The question is at which strain along [001] under uniaxial stress the volume per atom of CsPbF3 (cubic perovskite) reaches 22.222 Å³, within 0.020 Å³, and PBEsol calculations in GPAW are used to find it. Keep in mind that the available settings are limited to -1.5, -0.75, 0, +0.75 and +1.5 %.

A first calculation at 0 % comes out at 22.176 Å³.
Because stretching a crystal usually gives it more volume, a result that is too low points toward +1.5 %. Running that setting gives 22.391 Å³.
The target is bracketed by the runs at 0 % and +1.5 %. Trying +0.75 %, which lies between the two, gives 22.284 Å³.
The target of 22.222 Å³ lies between the results for 0 % and +0.75 %, which are neighbouring settings, but neither result is within the tolerance. The closest is 0 % at 22.176 Å³, and a straight line between the two results would reach the target at about +0.32 %.